### Volume per atom of TaWN2 (Pmm2) as a function of share of N replaced by C

Using PET-MAD-S 1.6 in UPET, I searched for the share of N replaced by C at which TaWN2 (Pmm2) has a volume per atom of 11.034 Å³, within 0.030 Å³. Calculations are possible at 0, 25, 50, 75 and 100 % only, and at no other setting.

At 25 %, the first run gives 10.574 Å³. The value is too low. With a single run the direction is not yet clear, so I tried 75 % next, which gives 10.848 Å³. The change went the right way but fell short. Going further, to 100 %, gives 11.022 Å³. This is within the tolerance, so I ended the search here.